The task is to find the thickness of a film with (11-20) faces at which Mg3HgTe2S2 (P3m1) has a minimum direct gap of 2.07 eV, give or take 0.05 eV. We use PBEsol in VASP 6.6.1 and try one setting after another. Only 4.3, 6.5, 8.6 and 10.8 Å are available as settings for the runs, and any answer must be chosen from among them.

Our first calculation, at 4.3 Å, yields 2.61 eV. Since the first run sat at the edge of the available settings and its value was too high, all remaining candidates lie on one side. Of these, 6.5 Å comes next, and it gives 2.06 eV. The result lies within the tolerance, which means the search is finished. Reaching 2.07 eV took two runs.